Screening crystals of space group P3 for a target minimum direct gap

This search looks for a crystal with a minimum direct gap of 0.941 eV, within 0.100 eV, among 11 crystals of space group P3. Each candidate is calculated separately with PBE as implemented in VASP 6.6.1. The formation energy of each candidate is known from earlier calculations and is listed below.

| candidate | formation energy (eV/atom) |
|---|---|
| SiGe2SnO8 | -1.8056 |
| Si2GeCO8 | -1.9786 |
| Si2GePbO8 | -1.8877 |
| SiGe2PbO8 | -1.5932 |
| BaNa2MgPNO8 | -1.9108 |
| Si5Ge7 | 0.0323 |
| TiSi2CO8 | -2.3803 |
| ZrSiGe2O8 | -2.2974 |
| Si2GeSnS8 | -0.2422 |
| Si9SnC2 | 0.1192 |
| HfSiGe2O8 | -2.3226 |

The selection relies on a trend seen in earlier results for crystals of space group P3: a higher formation energy mostly accompanies a smaller minimum direct gap.

Starting with ZrSiGe2O8, the calculated minimum direct gap is 3.615 eV. This is above the target, so a crystal with a higher formation energy is taken next: Si5Ge7, with a formation energy of 0.0323 eV/atom. It gives 0.164 eV. A straight line through the last two results places the target at a formation energy of about -0.4922 eV/atom. Of the remaining candidates, Si2GeSnS8 comes closest, at -0.2422 eV/atom, and gives 0.933 eV. The result agrees with the target of 0.941 eV within the tolerance, and this crystal is therefore the one that was sought.